Among 11 crystals that contain gallium, we searched for one with a minimum direct gap of 0.326 eV, within 0.060 eV, calculating the minimum direct gap with LDA in SIESTA for one candidate at a time. The geometries were taken from an earlier relaxation with PBE. The previously known mean atomic mass of the candidates is tabulated below.

```
candidate	mean atomic mass (u)
GaIn2P3 (Cmc2_1)	65.4
AlGa3InN5 (R3m)	42.1
GaCuAsCl (Cc)	60.9
GaAlSb2 (Cm)	85.1
Sc2AlGaInN5 (Cm)	37.1
GaInN2 (Pmn2_1)	53.1
YAlGaN3 (P3m1)	37.9
MgGaInO4 (R3m)	39.0
Ga7AsP6 (Imm2)	53.5
Y2Sc2GaN5 (R3m)	40.7
Y2GaN3 (P3m1)	48.3
```

The selection relied on a trend observed earlier for crystals that contain gallium: where the mean atomic mass was higher, the minimum direct gap was mostly smaller. For Ga7AsP6, calculated first, the minimum direct gap came out as 1.239 eV. The value lay above the target, and the search moved to a higher mean atomic mass. The candidate GaIn2P3, with a mean atomic mass of 65.4 u, gave 0.657 eV. Since the value exceeded the target, the next candidate was chosen with a higher mean atomic mass. The calculation for GaAlSb2 (85.1 u) yielded 0.345 eV. The result met the target of 0.326 eV within the tolerance, and this crystal was taken as the one sought.